### Search over pressure for the minimum optical phonon frequency of HfO2 (P4_2/nmc)

Looking for the pressure that gives HfO2 (P4_2/nmc) a minimum optical phonon frequency of 113.75 cm⁻¹ (within 3.00 cm⁻¹). Using r2SCAN in the unnamed plane-wave code. We can compute at 0, 2, 4 and 8 GPa and at no other settings.

Initial setting 2 GPa. Got 73.85 cm⁻¹. Under the target. A second setting is needed, 4 GPa. Result is 88.32 cm⁻¹. A line through the last two points hits the target near 7.5 GPa. Closest option is 8 GPa. Got 112.08 cm⁻¹. That is within the tolerance. We stop here.

All runs so far, in the order they were made:

```
pressure (GPa)  min. optical phonon at Γ (cm⁻¹)
2                                         73.85
4                                         88.32
8                                        112.08
```